The volume per atom of Ga2In2TeSe3 (Cm) is to be brought to 27.31 Å³, within 0.05 Å³, by choosing the biaxial strain in the (100) plane. Calculations use LDA in SIESTA 5.4.2. Only the settings 0, +1, +2 and +3 % are available for calculation.

Starting at 0 %, the result is 26.98 Å³. The search has so far given a value that is too low. We used the fact that stretching a crystal usually gives it more volume to choose the next setting. That setting is +2 %. The result is 27.60 Å³. A linear estimate gives about +1.1 %. The nearest setting that can be used is +1 %. It gives 27.29 Å³. This result matches the target of 27.31 Å³ within the tolerance. The search ends here, after three runs.

The following table gives every run described above, in the order of execution.

| strain (%) | volume per atom (Å³) |
|---|---|
| 0 | 26.98 |
| 2 | 27.60 |
| 1 | 27.29 |